Let's find, for LiZr2Hf (Pmm2), the pressure at which the density of states near the Fermi level is 1.120 states/eV per atom, allowing 0.005 states/eV per atom either way. The calculations are done with PBEsol in Quantum ESPRESSO. Here the choice is fixed in advance: a run is possible at 0, 1.5, 3, 4.5 and 6 GPa and at no other setting.

Our first run is at 4.5 GPa, and it returns 1.140 states/eV per atom. Too high, then. With a single point there's no telling which direction helps, so we try 1.5 GPa and get 1.187 states/eV per atom. A straight line through the last two runs hits the target at about 5.8 GPa. The nearest available setting is 6 GPa, and there we get 1.121 states/eV per atom. So we are within the tolerance of the target and can stop here.